Which of 10 crystals that contain chlorine has a band gap of 6.968 eV, within 0.100 eV? The band gap is calculated with HSE06@PBE in GPAW, one candidate at a time. Structures were relaxed beforehand with r2SCAN+D3(BJ).

Candidates with their known mean atomic mass:

| candidate | mean atomic mass (u) |
|---|---|
| Be4IBr6Cl (Pm) | 56.5 |
| TeCl2 (rutile) | 66.2 |
| NbS2Cl2 (C2/m) | 45.6 |
| Bi4S4I3Cl (Pm) | 115.0 |
| Mg3ICl5 (P31m) | 41.9 |
| HgCl (I4/mmm) | 118.0 |
| NbCl3O (P4_2/mnm) | 43.1 |
| SCl (Aea2) | 33.8 |
| Bi2S2ICl (Pmn2_1) | 107.4 |
| BeBrCl (Ima2) | 41.5 |

In earlier results for crystals that contain chlorine, a smaller band gap was mostly found together with a higher mean atomic mass. This steers the choice.

Began with Be4IBr6Cl and got 5.962 eV. That is below the target. Moved to a lower mean atomic mass with BeBrCl, at 41.5 u. Result: 7.019 eV. Match found: this is the crystal that was looked for. Search closed.